### Finding a crystal with a given shear modulus among crystals of three elements

Which of 11 crystals of three elements has a shear modulus of 27.77 GPa, within 3.00 GPa? We calculate the shear modulus for one candidate at a time, with PET-OMat-S in UPET 0.3.1. Earlier work gives us the mean nearest-neighbour distance for all candidates. The table collects them.

```json
[
  {"candidate": "Mg5Se4S (R3m)", "mean nearest-neighbour distance (Å)": 2.55},
  {"candidate": "TiCoCu (Imma)", "mean nearest-neighbour distance (Å)": 2.51},
  {"candidate": "Fe2CoGe (F-43m)", "mean nearest-neighbour distance (Å)": 2.47},
  {"candidate": "Ti5C2N3 (P-6m2)", "mean nearest-neighbour distance (Å)": 2.17},
  {"candidate": "Mo6SiGe (Pm-3)", "mean nearest-neighbour distance (Å)": 2.52},
  {"candidate": "HgPb4Se5 (I4/mmm)", "mean nearest-neighbour distance (Å)": 3.01},
  {"candidate": "Li2AlPd (F-43m)", "mean nearest-neighbour distance (Å)": 2.64},
  {"candidate": "YIn2N3 (C2/c)", "mean nearest-neighbour distance (Å)": 2.34},
  {"candidate": "MgCuTe2 (P3m1)", "mean nearest-neighbour distance (Å)": 2.65},
  {"candidate": "Cd6SnSe7 (I4/mmm)", "mean nearest-neighbour distance (Å)": 2.85},
  {"candidate": "MgTiO3 (R-3)", "mean nearest-neighbour distance (Å)": 1.92}
]
```

Among crystals of three elements, a larger mean nearest-neighbour distance mostly goes with a lower shear modulus, as earlier results show. This guides our next pick. The search begins with MgTiO3, at a shear modulus of 83.30 GPa. Too high. YIn2N3 has a larger mean nearest-neighbour distance, 2.34 Å. Its result is 88.63 GPa. YIn2N3 breaks the rule of thumb. Its result moves away from the target. The mean nearest-neighbour distance alone does not decide. We continue. We need a lower value, so we move to a larger mean nearest-neighbour distance. Cd6SnSe7 has 2.85 Å and gives 27.48 GPa. This is within the tolerance of the target, and the search stops after three runs.